Matching a wanted formation energy within crystals of four elements

Candidates: 13 crystals of four elements. Target formation energy: −1.4778 eV/atom, within 0.0800 eV/atom. Method: PBE in VASP, one candidate at a time.

Each candidate's mean atomic mass is listed below. No calculation is needed for it.

```
candidate	structure	mean atomic mass (u)
LuGa2InO6	Cm	52.52
Ti6TaVC4	Cm	47.26
Tl9Sb2AsS9	P3m1	116.50
ScGeSbS4	Cmme	52.51
DyHoFeSn2	C2/m	124.14
HfTi3NbN5	R3m	48.50
AlGa3Sb2As2	Fmm2	78.69
In4SbAs2P	R3m	95.23
Cs2Cd2Br3Cl3	P-6m2	83.67
ZrHf3Nb2N6	P3m1	74.71
Li6IClO2	P4/mmm	23.60
MgCr2P2O10	P1	23.35
Nd2Mn6Rh6P7	P-1	69.16
```

Earlier results cover crystals of four elements. In these, the formation energy is mostly higher where the mean atomic mass is higher. The search uses this as a guide. The first candidate is LuGa2InO6. Its formation energy comes out at −2.1488 eV/atom. The result is too low. Next is Cs2Cd2Br3Cl3, with a higher mean atomic mass (83.67 u). It gives −1.4371 eV/atom. This is the crystal that was looked for. The search took two runs.